Worked example: the biaxial strain in the (001) plane at which AlFe (CsCl type) reaches a given density

For AlFe (CsCl type) we seek the biaxial strain in the (001) plane that brings its density to 5.73 g/cm³, allowing a tolerance of 0.01 g/cm³. The calculations are run with PET-OMat-S in UPET 0.3.1. Only the settings -0.8, 0, +0.8 and +1.6 % can be computed. Intermediate values are not available.

We begin at +0.8 % and obtain 5.76 g/cm³.

As the current value is too high and stretching a crystal usually lowers its density, the search moves to +1.6 %. This gives 5.73 g/cm³. We are within the tolerance, so the search is complete.